Which pressure gives GaCo4Ge3 (Pmc2_1) a lattice parameter b of 11.02 Å, to within 0.01 Å? This is determined by calculations with PBE in VASP 6.6.1. Calculations are limited to 0, 1.5, 3, 4.5 and 6 GPa.

At 1.5 GPa, the result is 11.20 Å. The result so far is too high, and pressure usually shortens the lattice parameters. This points to 4.5 GPa. Result: 11.08 Å. A linear estimate from the last two runs puts the target near 6.0 GPa. The next run is at 6 GPa, the closest setting available, and gives 11.02 Å. This matches the target within tolerance. Three runs in total.